Which of 11 crystals that contain scandium has a band gap of 1.3 eV, within 0.1 eV? The band gap is calculated with vdW-DF-cx in SIESTA, one candidate at a time. Earlier calculations give the volume per atom of each candidate:

| candidate | volume per atom (Å³) |
|---|---|
| KScRu2O6 (P4/mmm) | 11.489 |
| YScIn2N4 (R3m) | 12.882 |
| Sc3GaN4 (P-6m2) | 12.846 |
| Sc2SnTe4 (R3m) | 30.309 |
| Sc2Ge2Te5 (P3m1) | 28.359 |
| ScInN2 (R-3m) | 12.105 |
| Sc2AlInN4 (P4/mmm) | 11.152 |
| Sc2SnTe4 (I-4m2) | 30.701 |
| ScPt5 (P6/mmm) | 17.462 |
| ScBO3 (R-3c) | 9.956 |
| Sc2Ge (P6_3/mmc) | 19.270 |

The choice is guided by earlier results for crystals that contain scandium: where the volume per atom is larger, values of band gap are mostly lower.

First comes ScPt5, which gives 0.0 eV.

The value is too low, so ScBO3 is tried next for its smaller volume per atom of 9.956 Å³. It gives 4.3 eV.

Through the last two results, a straight line meets the target near a volume per atom of 15.193 Å³. YScIn2N4, with 12.882 Å³, is closest of those left and gives 1.1 eV.

A straight line through the last two results puts the target at a volume per atom of about 12.699 Å³. Of the crystals left, Sc3GaN4 comes nearest (12.846 Å³), and it gives 1.2 eV.

The search therefore ends here with the crystal sought.